Using PBE in VASP, we looked for the biaxial strain in the (001) plane at which the density of Cs2TlBiBr6 (Fm-3m) equals 4.54 g/cm³ to within 0.01 g/cm³. Because runs can only be done at -2.4, -1.6, -0.8 and 0 %, the question has to be settled at one of these settings.

At 0 %, the first calculation yields 4.35 g/cm³. Our current value is too low. Physics points the way here: stretching a crystal usually lowers its density. Following that, we moved to -1.6 % and obtained 4.47 g/cm³. Drawing a straight line through the last two results puts the target near -2.53 %, so we run at -2.4 %, the closest setting available, and get 4.53 g/cm³. That is close enough to the target of 4.54 g/cm³, and no further runs are needed.